# A target volume per atom among crystals that contain zinc

We look for a volume per atom of 9.794 Å³, within 0.500 Å³, among 10 crystals that contain zinc. One crystal is calculated at a time. The method is PBEsol, and the program is VASP. The table below gives the known mean atomic mass of every candidate.

\begin{tabular}{lr}
\hline
candidate & mean atomic mass (u) \\
\hline
LaZn2 (cubic Laves) & 90 \\
Mg2Zn2CdO5 (R3m) & 37 \\
ZnCo2Ni (P4/mmm) & 60 \\
La6ZnSiC2 (P4/mmm) & 95 \\
Na2ZnGeO4 (Pmm2) & 31 \\
ZnCu2PbS4 (Pmn2\_1) & 66 \\
Zn3Cd2HgS6 (P3m1) & 68 \\
CaZnW2O8 (P2) & 50 \\
Sm2VZnO6 (P4/mmm) & 51 \\
Mg3Zn2O5 (Immm) & 28 \\
\hline
\end{tabular}

Earlier results for crystals that contain zinc show a trend. Those with a higher mean atomic mass mostly have a larger volume per atom. This trend guides the choice of candidates.

1. The first candidate is LaZn2. Its volume per atom comes out as 20.127 Å³.
2. This lies above the target. Next is CaZnW2O8, whose mean atomic mass is lower, at 50 u. Its result is 11.986 Å³.
3. The linear estimate for the mean atomic mass is about 39 u. Of the remaining crystals, Mg2Zn2CdO5 is closest, at 37 u. The value is 12.648 Å³.
4. This goes against the rule of thumb. Mg2Zn2CdO5 moved the result away from the target. Factors other than the mean atomic mass play a part. Since the value is too high, Mg3Zn2O5 follows. Its mean atomic mass of 28 u is lower. The calculation gives 9.505 Å³.

The result is within the tolerance of the target. This crystal is the answer, found after four runs.